Target: a transverse strain of -0.539 % for ZnTe (zinc blende), with a tolerance of 0.070 %. We vary the strain along [110] under uniaxial stress and calculate each case with SG4 in VASP 6.6.1. The settings we can actually compute are -2.4, -1.2, +1.2 and +2.4 %, and no others.

Run one, at -2.4 %: 0.702 %.

So far the result is too high. The physics helps here: a crystal that is stretched in one direction usually shrinks across it. Following that, we run -1.2 % and obtain 0.354 %.

The linear estimate from the last two runs is about +1.9 %. The nearest setting we can use is +2.4 %: -0.694 %.

The runs at -1.2 % and +2.4 % enclose the target. A run at +1.2 %, between them, gives -0.349 %.

+1.2 % and +2.4 % are neighbouring settings, and the target of -0.539 % lies between their results. Neither result is within the tolerance, though. The closer one is +2.4 %, at -0.694 %. A straight line between the two results reaches -0.539 % at about +1.9 %.